**Searching crystals that contain oxygen for a chosen band gap**

Among 11 crystals that contain oxygen, we look for a band gap of 3.607 eV, within 0.300 eV. Calculations with r2SCAN50 in VASP 6.6.1 handle one candidate at a time. The crystal structures were relaxed beforehand with r2SCAN.

For every candidate, the mean atomic mass is already known:

```
candidate  structure  mean atomic mass (u)
MgZn2O3        P-3m1                    34
CaMoO4        I4_1/a                    33
Sr2LuFeO6      Fm-3m                    50
Bi2TeO6         Cmce                    71
ZnMoO4        I4_1/a                    38
MgCd2O3        P-3m1                    50
ZrGeO4      I4_1/amd                    38
MgGeO3          Cmcm                    29
ZrSiO4      I4_1/amd                    31
Cu2HgSiO4     Pmn2_1                    52
Zr2SiGeO8      I-4m2                    34
```

Past calculations on crystals that contain oxygen point to a trend. A higher mean atomic mass mostly comes with a smaller band gap. This guides the choice of candidates. The first candidate is Cu2HgSiO4. Its band gap comes out at 2.949 eV. This is below the target. A candidate with a lower mean atomic mass should help, and Sr2LuFeO6 has one, at 50 u. Its result is 3.546 eV. That result is close enough to the target of 3.607 eV. The search ends with this crystal.